# In-plane stress of Ge3Sn3N8 (R-3m) as a function of biaxial strain in the (11-20) plane

The question is: what biaxial strain in the (11-20) plane brings the in-plane stress of Ge3Sn3N8 (R-3m) to 5.488 GPa, to within 0.700 GPa? The calculations use SevenNet-l3i5 in SevenNet 0.13.0. Only the following settings can be used in a run: -2, -1, +1 and +2 %.

Starting at +1 %, the calculation gives 3.657 GPa. The next run uses +2 % and gives 7.067 GPa. This choice follows from two facts: the value so far is too low, and more stretching needs more tensile stress. The target of 5.488 GPa lies between the results of +1 % and +2 %. These two settings are neighbours, so there is nothing left to try between them, and neither result is within the tolerance. The closer result belongs to +2 %, at 7.067 GPa. By linear interpolation, the target would be reached at about +1.5 %.